Which of 11 films with (11-20) faces has an ionisation energy of 2.4 eV, within 0.1 eV? We calculate the ionisation energy one candidate at a time with r2SCAN in the unnamed code. The table below gives the band gap of each candidate, taken from earlier calculations.

<table>
<tr><th>candidate</th><th>crystal structure</th><th>film</th><th>band gap (eV)</th></tr>
<tr><td>Al2GaP3(11-20)</td><td>P3m1</td><td>9.7 Å</td><td>1.34</td></tr>
<tr><td>Zn5Te4Se(11-20)</td><td>R3m</td><td>4.2 Å</td><td>2.88</td></tr>
<tr><td>ZnGeN2(11-20)</td><td>R3m</td><td>4.8 Å</td><td>0.79</td></tr>
<tr><td>GaAlP2(11-20)</td><td>P3m1</td><td>9.6 Å</td><td>2.04</td></tr>
<tr><td>K2PtC2(11-20)</td><td>P-3m1</td><td>12.7 Å</td><td>0.43</td></tr>
<tr><td>Li2TaSbO6(11-20)</td><td>R-3</td><td>5.2 Å</td><td>3.34</td></tr>
<tr><td>Ga2InB2Sb5(11-20)</td><td>R3m</td><td>8.2 Å</td><td>0.44</td></tr>
<tr><td>AlInP2(11-20)</td><td>P3m1</td><td>6.0 Å</td><td>1.46</td></tr>
<tr><td>BN(11-20)</td><td>wurtzite</td><td>7.7 Å</td><td>4.56</td></tr>
<tr><td>Zn3Hg2S5(11-20)</td><td>R3m</td><td>5.9 Å</td><td>2.14</td></tr>
<tr><td>Pb5Te3Se2(11-20)</td><td>R-3m</td><td>4.5 Å</td><td>1.56</td></tr>
</table>

Previous results for films with (11-20) faces suggest that their ionisation energy mostly rises with the band gap, being higher where the band gap is larger. This relation guided which candidates were tried.

1. Starting with GaAlP2(11-20), the calculated ionisation energy is 5.9 eV.
2. This is too high, so a crystal with a smaller band gap comes next: Ga2InB2Sb5(11-20), whose band gap is 0.44 eV. It gives 4.7 eV.
3. With the result too high, the search moves to K2PtC2(11-20), whose band gap of 0.43 eV is smaller, and obtains 2.4 eV.

This crystal therefore meets the target of 2.4 eV, which completes the search after three runs.